Suppose a substitution energy of 1.84 eV is required, within 0.30 eV. Which of 11 lead-doped crystals that contain nitrogen provides it? We calculate candidates one at a time, using VASP 6.6.1 with PBEsol. From earlier calculations we already have the change in volume per atom for every candidate:

| candidate | crystal structure | defect | change in volume (%) |
|---|---|---|---|
| GaInAsN | P3m1 | Pb-doped, cell of 36 atoms | 1.46 |
| Ga3InN4 | P3m1 | Pb-doped, cell of 32 atoms | 3.48 |
| Sc3InN4 | R-3m | Pb-doped, cell of 32 atoms | 0.80 |
| Ga2In3N5 | Cm | Pb-doped, cell of 30 atoms | 1.51 |
| ScInN2 | R-3m | Pb-doped, −2% biaxial strain in the (0001) plane, cell of 28 atoms | 1.41 |
| Ti2Nb2CN3 | I4/mmm | Pb-doped, cell of 32 atoms | 3.10 |
| Hf2Ti6CN7 | I4/mmm | Pb-doped, cell of 32 atoms | 4.35 |
| ScAl2InN4 | I-4 | Pb-doped, −1% biaxial strain in the (001) plane, cell of 32 atoms | 1.14 |
| Al2Ga3InN6 | P-4m2 | Pb-doped, cell of 48 atoms | 1.02 |
| Ga4AsN3 | P-43m | Pb-doped, cell of 32 atoms | 2.70 |
| HfTi3N4 | R-3m | Pb-doped, cell of 32 atoms | 4.67 |

Among lead-doped crystals that contain nitrogen, earlier results show that the substitution energy is mostly higher where the change in volume per atom is larger. This rule guides the search.

Starting with Pb-doped Ga4AsN3, the calculation gives a substitution energy of 2.16 eV. To bring the value down, Pb-doped Ga2In3N5 is calculated (change in volume per atom 1.51 %, smaller): 1.95 eV. Since this crystal meets the target, the search is complete after two runs.